For 13 crystals that contain tin, the band gap is computed candidate by candidate with optB88-vdW in SIESTA until one reaches 3.509 eV within 0.100 eV. Crystal structures were relaxed beforehand with PBE. Known values of mean atomic mass for all candidates are as follows.

```
candidate	structure	mean atomic mass (u)
SnPbO3	cubic perovskite	74.78
ZrSnSe2S2	C2	72.00
MgSnB2O6	R-3	26.06
FeSn	P6/mmm	87.28
Si5SnC6	P3m1	27.60
SrSn2PbO6	I4mm	62.82
CuAu5Sn6	P-3m1	146.72
Si2GeSn3N8	Pm	42.64
SiSn3O8	P2/m	42.68
CuPd3Sn4	P-3m1	107.21
Si2GeSnO8	Cmmm	31.29
SrSnB2O6	R-3	32.39
GeSn4Te4S	R3m	108.99
```

Previous results for crystals that contain tin establish a tendency for the band gap to be smaller where the mean atomic mass is higher. The search makes use of this.

For GeSn4Te4S, the first candidate, the calculated band gap is 0.356 eV.

The result is too low. Next is a crystal with a lower mean atomic mass: MgSnB2O6, with 26.06 u. It gives 3.482 eV.

As this result lies within tolerance of the target value, this crystal is the one sought.